Which of 11 crystals of space group P4/mmm that contain oxygen reaches an elastic constant C13 of 86.5 GPa, to within 4.0 GPa? Candidates are calculated in turn with SevenNet-0 in SevenNet. Earlier calculations provide the volume per atom of all candidates, as summarized below.

\begin{tabular}{lr}
\hline
candidate & volume per atom (Å³) \\
\hline
Ca2VMnO6 & 11.3 \\
HfTiPb2O6 & 13.5 \\
NaInO & 17.4 \\
KLaRu2O6 & 12.6 \\
BaNb2PbO6 & 14.1 \\
TaNbPb2O6 & 13.8 \\
Ba3Zr2TaO9 & 15.0 \\
Ba3Zr2HfO9 & 15.2 \\
Ba2HgPdO4 & 20.3 \\
TiTaPb2O6 & 13.2 \\
LuY2ClO4 & 16.7 \\
\hline
\end{tabular}

Within crystals of space group P4/mmm that contain oxygen, those with a larger volume per atom have mostly shown a lower elastic constant C13 in earlier results, and the selection follows this rule.

First, NaInO is calculated, giving an elastic constant C13 of 16.7 GPa.

The next candidate, TiTaPb2O6, has a smaller volume per atom of 13.2 Å³, chosen because the last result was too low. Its result is 101.9 GPa.

The last two results, taken along a straight line, suggest a volume per atom of roughly 14.0 Å³. Among the candidates left, BaNb2PbO6 with 14.1 Å³ is the closest match and gives 98.3 GPa.

From a linear estimate, the target should correspond to a volume per atom of about 17.0 Å³. Next is LuY2ClO4, whose volume per atom of 16.7 Å³ is nearest to that, giving 17.8 GPa.

Following a straight line through the two latest results, the target lies at a volume per atom near 14.5 Å³, so Ba3Zr2TaO9 (15.0 Å³), the nearest remaining candidate, is tried and gives 87.3 GPa.

With this result the crystal sought is found, and no further candidates are examined.